Here is how I found the share of S replaced by Se at which Sc4S3O3 (R32) has a lattice parameter c of 16.5378 Å, to within 0.0300 Å. All runs were done with PBE in VASP 6.6.1. Bear in mind that the calculations can be set up at 0, 33.3, 66.7 and 100 % and at no other settings.

The first setting was 66.7 %, with a result of 16.7272 Å.

Since the result was too high and one point alone gives no direction, I added a run at 100 %, which came out at 16.9787 Å.

On a straight line through the previous two points the target falls at about 42 %. Taking the nearest setting, 33.3 %, gave 16.5274 Å.

Since this lies within the tolerance, the search was complete after three runs.